Question: at which biaxial strain in the (001) plane does the volume per atom of PbSe (rock salt) reach 30.8 Å³, within 0.1 Å³? Calculations with PW91 in VASP 6.6.1 are used to answer it. Only the following settings can be checked: -1.6, -0.8, 0, +0.8 and +1.6 %.

First, at +0.8 %: 30.3 Å³. Current result: too low. It is known that stretching a crystal usually gives it more volume. That points to +1.6 %, which gives 30.8 Å³. The result meets the target (30.8 Å³) within tolerance. Search complete.